There are 8 crystals of space group P6_3/mmc. We need one with a band gap of 1.66 eV within 0.07 eV. Each candidate is run separately with WC in Quantum ESPRESSO.

The mean atomic mass of each candidate is already known:

\begin{tabular}{lr}
\hline
candidate & mean atomic mass (u) \\
\hline
ScN & 29 \\
HfCr2 & 94 \\
Ti2AlB & 33 \\
AlCuO2 & 31 \\
TaC & 96 \\
Na2S & 26 \\
Na2Te & 58 \\
Na2Se & 42 \\
\hline
\end{tabular}

Earlier results on crystals of space group P6_3/mmc are used here. In that group, the band gap is mostly smaller where the mean atomic mass is higher. Start: ScN, with a band gap of 0.35 eV. Too low. Next is a crystal with a lower mean atomic mass: Na2S, at 26 u. It gives 1.67 eV. This is the crystal that was looked for. The search ends after two runs.